Among 16 crystals of space group R3, the aim was a formation energy of -1.2012 eV/atom to within 0.1000 eV/atom. Each candidate was calculated in turn with LDA in VASP. From earlier calculations, the candidates had the following values of volume per atom:

| candidate | volume per atom (Å³) |
|---|---|
| Co3IrSi4 | 11.1 |
| BaSr2Al3Si3H3 | 18.6 |
| LuSc2AlO6 | 10.8 |
| Sc2TiZnO6 | 10.6 |
| Li2NbOsSe6 | 19.2 |
| Ag2BiPO6 | 12.1 |
| Al3GaSe6 | 20.2 |
| LaLuScAlO6 | 11.4 |
| Li2NbOsO6 | 10.1 |
| Ge7Sn | 21.5 |
| ZrTiMn2O6 | 10.8 |
| ScAlGa2O6 | 9.7 |
| Co3RuSi3Ge | 11.4 |
| AlGa2InSe6 | 21.5 |
| ScFe2BiO6 | 10.6 |
| ZnCdSn2O6 | 11.8 |

Among crystals of space group R3, earlier results had shown that the formation energy was mostly higher where the volume per atom was larger. We used this to pick candidates. The first candidate was LuSc2AlO6, with a formation energy of -3.7860 eV/atom. This was too low, so the next candidate had a larger volume per atom: Al3GaSe6, at 20.2 Å³. It gave -0.7274 eV/atom. The linear estimate pointed to a volume per atom of about 18.7 Å³. Among the remaining candidates, BaSr2Al3Si3H3 was nearest with 18.6 Å³, and it gave -0.5390 eV/atom. Against the rule, the result for BaSr2Al3Si3H3 was further from the target. Factors other than the volume per atom played a part, and the search went on. Since the result was too high, we chose ZnCdSn2O6, with a smaller volume per atom of 11.8 Å³. It gave -1.8111 eV/atom. Too low: the next choice was Ag2BiPO6, whose volume per atom was larger at 12.1 Å³. The result was -1.2111 eV/atom. This was the crystal the search had been looking for, found after five runs.